Which strain along [11-20] under uniaxial stress brings the band gap of GaS (R-3m) to 1.34 eV, within 0.02 eV? Calculations with rev-vdW-DF2, carried out in VASP 6.6.1, settle this. The available runs are limited to -1.2, 0, +1.2 and +2.4 %.

The first run, at +1.2 %, gives 1.27 eV. The result lies below the target. A single run cannot reveal the trend, so the next run is at −1.2 %. The value there is 1.49 eV. The last two runs define a straight line. It meets the target at roughly +0.4 %, so the next run is at 0 %. The value is 1.38 eV. The search therefore finds no suitable setting. The target of 1.34 eV lies between the results of the adjacent settings 0 % and +1.2 %. Both lie outside the tolerance. The closer one is 0 %, which yields 1.38 eV. Interpolating linearly between the two gives about +0.4 %.